### Screening crystals that contain indium for a target band gap

The task is to find, among 12 crystals that contain indium, one with a band gap of 0.75 eV, within 0.04 eV. Candidates are calculated one after another with PBE+SOC in SIESTA. The crystal structures used here had been relaxed beforehand with PBE.

Each candidate is listed with its mean atomic mass, which is known beforehand.

| candidate | structure | mean atomic mass (u) |
|---|---|---|
| AlGaInBSb4 | Cm | 88.7 |
| Al2GaInN4 | Pm | 36.8 |
| In4Te2SeS | Pm | 103.2 |
| Al2GaInSb4 | Cm | 90.7 |
| Cs4VInP4 | I222 | 82.1 |
| AlInAsP | P3m1 | 61.9 |
| InAlN2 | P3m1 | 42.5 |
| MgIn3 | Cu3Au type | 92.2 |
| In4AsP3 | Amm2 | 78.4 |
| InCdAgSb2 | Cmc2_1 | 115.7 |
| In4AsN3 | Amm2 | 72.0 |
| AlIn4Sb4As | P1 | 104.8 |

We can use a trend from earlier results for crystals that contain indium: those with a higher mean atomic mass mostly show a smaller band gap.

1. The first candidate is Al2GaInSb4, and its band gap comes out as 0.00 eV.
2. The result lies below the target, so we pick AlInAsP, whose mean atomic mass of 61.9 u is lower. Its result is 0.68 eV.
3. This is too low, so we move to a crystal with a lower mean atomic mass: InAlN2, with 42.5 u. It gives 0.98 eV.

After three runs, we stop the search without having found the crystal we were looking for. The rule we followed, together with the values obtained so far, places the wanted mean atomic mass between 42.5 u and 61.9 u. No candidate left on the list lies in that interval. The nearest value we obtained was 0.68 eV, for AlInAsP.